## Finding the pressure that gives Mg2Si (antifluorite) a target mean nearest-neighbour distance

For Mg2Si (antifluorite), we seek the pressure at which the mean nearest-neighbour distance equals 2.715 Å within 0.004 Å, using r2SCAN calculations in VASP. For reference, the available settings are 0, 1.5, 3, 4.5 and 6 GPa, and no others.

We begin at 0 GPa, which gives 2.740 Å. The current value is too high. From physics, pressure usually brings the atoms closer together, so the search steps to 3 GPa. This gives 2.698 Å. The last two points define a straight line that meets the target at about 1.8 GPa. At 1.5 GPa, the closest available setting, the value is 2.718 Å. The result meets the target within the tolerance, which ends the search after three runs.